**Which of the crystals that contain tellurium comes closest to a target Debye temperature**

The question is which of 12 crystals that contain tellurium has a Debye temperature of 182.21 K, within 3.00 K. The Debye temperature is calculated with SG4 in VASP, one candidate at a time.

The table lists the known mean atomic mass for each candidate.

```
candidate           mean atomic mass (u)
GaAgHg2Te4 (I-42m)                136.15
Ga2TeS2 (I4_1md)                   66.23
GaHgSbTe (R3m)                    129.92
SnPb3Te4 (Pm-3m)                  156.34
AlAgTe2 (P-4m2)                    97.51
Hg3PbTe4 (P-43m)                  164.92
TeO3 (R-3c)                        43.90
Ga2TeSe2 (I4_1md)                  85.00
InCdAsTe (R3m)                    107.44
In4GeSb2Te (I-42m)                112.88
Zn2GaAgTe4 (I-42m)                102.34
Ga2TeSeS (Cc)                      75.62
```

Earlier results for crystals that contain tellurium show that those with a higher mean atomic mass mostly have a lower Debye temperature, which helps guide the choice.

1. The first candidate is InCdAsTe, and its Debye temperature comes out as 189.61 K.
2. Since the result is above the target, I picked In4GeSb2Te, with a higher mean atomic mass of 112.88 u, and got 190.55 K.
3. That moved away from the target for In4GeSb2Te, so the rule based on mean atomic mass clearly has limits. To bring the value down, GaHgSbTe is next, as its mean atomic mass is higher (129.92 u). The result is 182.40 K.

This crystal matches 182.21 K within tolerance, which ends the search.